Which of 12 crystals that contain sodium has a refractive index of 1.60 within 0.04? Candidates calculated in turn with PBEsol using the unnamed plane-wave code.

Known values of minimum direct gap from previous calculations, per candidate:

| candidate | structure | minimum direct gap (eV) |
|---|---|---|
| NaBF4 | Cmcm | 8.2 |
| Na6CdI8 | Fm-3m | 2.6 |
| Na2GaInS4 | I-4 | 2.2 |
| Na2H6SeSO10 | P1 | 4.0 |
| NaCdAgSiS4 | I-4 | 1.8 |
| NaLi2Sc3N3Cl3 | Cm | 3.5 |
| KNaNb2O6 | R3m | 2.2 |
| NaInS2 | I-42d | 2.0 |
| K2Na3F5 | I4/mmm | 5.8 |
| NaTaO3 | R3c | 2.8 |
| Na3NbO8 | I-42m | 2.8 |
| Na6CdCl8 | Fm-3m | 4.1 |

Guide for the search: in earlier results for crystals that contain sodium, refractive index mostly falls as minimum direct gap rises, a larger minimum direct gap going with a lower refractive index.

First candidate: Na3NbO8. Refractive index: 1.70. Above target, so larger minimum direct gap next: NaLi2Sc3N3Cl3, minimum direct gap 3.5 eV, gives 2.25. NaLi2Sc3N3Cl3 moved the result away from the target, against the rule of thumb. Minimum direct gap does not decide alone. Search continues. Since the result was above the target, I moved to K2Na3F5, with a larger minimum direct gap of 5.8 eV, and got 1.40. This is too low, so the next candidate has a smaller minimum direct gap: Na6CdCl8, with 4.1 eV. It gives 1.63. Accepted as the crystal looked for. Total: four runs.